How to find the biaxial strain in the (100) plane that gives MgSiO3 (Cm) a wanted band gap

Using PBE+D3 in SIESTA, we calculate the band gap of MgSiO3 (Cm) at several settings of the biaxial strain in the (100) plane, looking for the one that gives 1.65 eV within 0.02 eV. The geometry of each crystal comes from an earlier relaxation with PBEsol, a separate method. Runs are available at -1.5, -0.75, 0, +0.75 and +1.5 % and at no other settings.

The first run, at -0.75 %, gives 1.40 eV. This falls short of the target. To find out which way to move, we make a second run at +0.75 %, which gives 1.60 eV. That was a step the right way but too small. Going on to +1.5 % gives 1.65 eV. We are now close enough to the target of 1.65 eV, and the search is complete after three runs.